Calculations with PBEsol in VASP are used to find a suitable strain along [001] under uniaxial stress for W5Si3 (I4/mcm). The target is a density of 14.724 g/cm³. The tolerance is 0.010 g/cm³. Only the settings -1, 0, +1 and +2 % are available for runs.

The search starts at 0 %. The result is 14.655 g/cm³. The current value is too low. It is known that stretching a crystal usually lowers its density. The search therefore moves to −1 %, which gives 14.726 g/cm³. The result matches the target of 14.724 g/cm³ within the tolerance. No further runs are needed. From the runs, the setting for exactly 14.724 g/cm³ is estimated at about −0.97 % by interpolation.